In this protocol the product of resistivity and mean free path of 12 crystals of space group Cmcm is calculated one crystal after the other with PBEsol in the unnamed code until one of them reaches 6.824 ×10⁻¹⁶ Ω m² within 0.700 ×10⁻¹⁶ Ω m². For each candidate, the volume per atom is already known from previous calculations, as the table shows.

| candidate | volume per atom (Å³) |
|---|---|
| WB | 10.3 |
| TaGe | 16.4 |
| In | 25.8 |
| ZrSi | 17.2 |
| AlAg2 | 16.1 |
| Rh2W | 14.1 |
| ScSi | 17.6 |
| TaSi2 | 14.7 |
| CaGe | 24.0 |
| Ir2W | 14.5 |
| CaGa | 24.8 |
| SrSi | 26.7 |

The choice of candidate follows a trend seen in earlier results for crystals of space group Cmcm: where the volume per atom is larger, the product of resistivity and mean free path is mostly larger as well. As the first candidate we take AlAg2. Its product of resistivity and mean free path comes out at 10.156 ×10⁻¹⁶ Ω m². The result is above the target, so we continue with Rh2W, a candidate with a smaller volume per atom (14.1 Å³), and obtain 9.310 ×10⁻¹⁶ Ω m². To bring the value down toward the target, a crystal with a smaller volume per atom is chosen next: WB, at 10.3 Å³, which gives 7.004 ×10⁻¹⁶ Ω m². This crystal thus meets the target within the tolerance, which concludes the search after three runs.